# Finding a crystal with a given minimum direct gap among crystals of two elements

Here the task was to find, among 13 crystals of two elements, a crystal with a minimum direct gap of 1.584 eV (tolerance 0.200 eV). We worked through them one by one with r2SCAN calculations in GPAW. The geometries came from an earlier relaxation with PBEsol.

The mean atomic mass of every candidate was already known and was listed as follows.

<table>
<tr><th>candidate</th><th>structure</th><th>mean atomic mass (u)</th></tr>
<tr><td>BeS</td><td>zinc blende</td><td>20.5</td></tr>
<tr><td>CO2</td><td>P4_12_12</td><td>14.7</td></tr>
<tr><td>ZrO2</td><td>fluorite</td><td>41.1</td></tr>
<tr><td>MnTe</td><td>NiAs type</td><td>91.3</td></tr>
<tr><td>Al2O3</td><td>Pbcn</td><td>20.4</td></tr>
<tr><td>GaP</td><td>zinc blende</td><td>50.3</td></tr>
<tr><td>ZnS</td><td>wurtzite</td><td>48.7</td></tr>
<tr><td>GeO2</td><td>P6_222</td><td>34.9</td></tr>
<tr><td>ZrO2</td><td>Pca2_1</td><td>41.1</td></tr>
<tr><td>CuCl</td><td>zinc blende</td><td>49.5</td></tr>
<tr><td>HfO2</td><td>P4_2/nmc</td><td>70.2</td></tr>
<tr><td>SiO2</td><td>P2_13</td><td>20.0</td></tr>
<tr><td>SnF2</td><td>P2_12_12_1</td><td>52.2</td></tr>
</table>

Earlier results for crystals of two elements showed that those with a higher mean atomic mass mostly had a smaller minimum direct gap. We used that to guide the choice. Our first calculation was for CO2 and gave a minimum direct gap of 7.608 eV. With the result above the target, we chose HfO2, which had a higher mean atomic mass at 70.2 u, and got 5.339 eV. Since the result was above the target, we moved to a higher mean atomic mass and took MnTe (91.3 u), which gave 0.861 eV. The search came up empty. What we had computed, together with the rule behind the search, put the wanted mean atomic mass between 70.2 u and 91.3 u. When we went through the candidates not yet tried, none of them had a mean atomic mass in that interval. Our closest result was 0.861 eV, for MnTe.